The aim is to locate the biaxial strain in the (100) plane for which Si3GeO8 (C2/m) has a strain normal to the plane of 0.9 %, accurate to 0.1 %, and VASP calculations at the PBEsol level serve this purpose. Calculations are available only at -1, -0.5, +0.5 and +1 %, so the answer has to be drawn from these settings.

The first run, at -0.5 %, gives 0.5 %. The result so far was too low, and since a crystal that is stretched in a plane usually gets thinner across it, the next run used -1 %, which gave 1.0 %.

With 1.0 % at -1 %, the target of 0.9 % is met after two runs. Interpolated between the runs, the setting for a value of precisely 0.9 % is about -0.900 %.